Problem: among 10 films that contain gallium, find one with an ionisation energy within 0.06 eV of 5.75 eV. Method: PBE, in VASP, calculating one candidate after another.

For each candidate, the band gap is available from earlier calculations, as listed here.

| candidate | crystal structure | film | band gap (eV) |
|---|---|---|---|
| AlGaS3(001) | C2/m | 13.8 Å | 1.40 |
| AlGaO3(10-11) | R-3 | 4.1 Å | 2.40 |
| Al2Ga2InSb5(11-20) | R3m | 4.5 Å | 1.15 |
| GaBP2(11-20) | P3m1 | 3.5 Å | 1.28 |
| LiGaSe2(11-20) | R3m | 4.1 Å | 2.58 |
| Na2LiGaAs2(110) | Cmce | 9.2 Å | 0.73 |
| GaInCu2O4(11-20) | P-3m1 | 6.4 Å | 0.49 |
| ScGaIn2O6(11-20) | P-6m2 | 6.9 Å | 1.55 |
| Ga5SbAs4(11-20) | R3m | 6.2 Å | 0.31 |
| AlGaTeO6(100) | P-42_1m | 9.1 Å | 1.11 |

Earlier calculations on films that contain gallium show that the ionisation energy mostly increases with the band gap. This rule, which we apply only to films that contain gallium, guides the choice. Our first choice is Al2Ga2InSb5(11-20), which gives 4.96 eV. Since the value is too low, we look for a larger band gap. ScGaIn2O6(11-20), at 1.55 eV, gives 5.72 eV. We can stop here, since ScGaIn2O6(11-20) gives 5.72 eV, close enough to the target of 5.75 eV.